At what biaxial strain in the (001) plane does Ti3PdSi4 (Pm) reach a density of 5.009 g/cm³, to within 0.006 g/cm³? To find out, we run PET-MAD-S 1.6 calculations in UPET at several settings. The settings available for a run are -2, -1, 0, +1 and +2 %, and nothing in between.

At -2 %, the first calculation comes out at 5.137 g/cm³. The current result is too high. It is known that stretching a crystal usually lowers its density, so the search continues with 0 %. This gives 5.059 g/cm³. Drawing a straight line through the last two points puts the target near +1.3 %. We run at +1 %, the closest setting we can use, and get 5.023 g/cm³. The last step went the right way but not far enough, so we go further, to +2 %. It gives 4.991 g/cm³. The closest result is 5.023 g/cm³, from +1 %, but it is still outside the tolerance. The target 5.009 g/cm³ lies between the results for the neighbouring settings +1 % and +2 %, and a linear estimate places it at about +1.4 %.